Which biaxial strain in the (001) plane gives SeO2 (Pmc2_1) a band gap of 3.444 eV, within 0.010 eV? We answer this with PBEsol+D3(BJ) calculations in GPAW 26.7.0 with local orbitals. Before these calculations, we relax the crystal structures with PBE+D3(BJ). Here the calculation accepts only a few settings, namely -1, 0, +1 and +2 %.

The first run, at 0 %, gives 3.350 eV. Too low. With only one run we lack a direction, so we calculate at +2 % and find 3.158 eV. If we draw a straight line through the last two results, it hits the target near −1.0 %. At −1 %, the nearest setting, we obtain 3.445 eV. This is within the tolerance, so the search stops here.